We search 11 crystals of two elements for one with a minimum optical phonon frequency of 106 cm⁻¹, within 6 cm⁻¹, and calculate the minimum optical phonon frequency with PET-OMAD-S in UPET for one candidate at a time. The table shows the mean nearest-neighbour distance of every candidate, taken from earlier calculations.

```
candidate   structure  mean nearest-neighbour distance (Å)
AgAu6            C2/m                                2.868
PtS          P4_2/mmc                                2.306
IrRu2       CdI2 type                                2.646
InAg3      Cu3Au type                                2.928
PdS          P4_2/mmc                                2.309
InI              Cmcm                                3.202
CdF2         fluorite                                2.334
TiAl2            Cmmm                                2.705
Zr6C5            C2/m                                2.249
HfSi             Cmmm                                2.695
NbTe4          P4/mcc                                2.873
```

Earlier results for crystals of two elements show that those with a larger mean nearest-neighbour distance mostly have a lower minimum optical phonon frequency, and this guides the choice.

The search begins with Zr6C5. Its minimum optical phonon frequency is 182 cm⁻¹. The result is too high, so we move to a crystal with a larger mean nearest-neighbour distance: IrRu2, with 2.646 Å. It gives 114 cm⁻¹. A linear estimate from the last two results suggests a mean nearest-neighbour distance of roughly 2.693 Å. The closest remaining candidate is HfSi, with 2.695 Å, whose calculation yielded 104 cm⁻¹. The search ends with HfSi, which gives 104 cm⁻¹ and meets the target.